## How a crystal with a target ionisation energy is picked out from films that contain indium

Among 11 films that contain indium, the one with an ionisation energy of 5.40 eV is to be found, to within 0.04 eV. The candidates are calculated one at a time in VASP 6.6.1 with PBEsol.

For each candidate, the band gap has been calculated before. The values are as follows.

| candidate | crystal structure | film | band gap (eV) |
|---|---|---|---|
| Al2InPN2(11-20) | P3m1 | 3.5 Å | 1.989 |
| Al2GaInP4(010) | Cm | 3.9 Å | 1.965 |
| Ga3In2As4P(11-20) | R3m | 4.1 Å | 1.564 |
| InCuO2(11-20) | R-3m | 6.6 Å | 0.365 |
| ZnIn4P4S(11-20) | R3m | 4.1 Å | 1.673 |
| MgInBr3(001) | Pnma | 22.7 Å | 1.695 |
| Ga2InP3(100) | I-4m2 | 3.9 Å | 1.543 |
| InBSbP(11-20) | P3m1 | 7.8 Å | 0.757 |
| ScAl2InO6(10-10) | P-3m1 | 11.2 Å | 1.891 |
| NaInSe2(11-20) | R-3m | 9.9 Å | 0.995 |
| Al3InN4(010) | Cm | 6.4 Å | 1.788 |

The choice of candidates can be guided by earlier results for films that contain indium. In those, the ionisation energy was mostly higher when the band gap was larger.

First, Al3InN4(010) is calculated, and a value of 5.65 eV is found.

The value is too high. The next candidate is therefore Ga3In2As4P(11-20), whose band gap of 1.564 eV is smaller, and 5.26 eV is found for it.

From the last two results, a straight line suggests a band gap of about 1.644 eV. The candidate closest to this is ZnIn4P4S(11-20), with 1.673 eV, and a value of 5.41 eV is found.

Since the result is close enough to the target, 5.40 eV, this crystal is taken as the answer.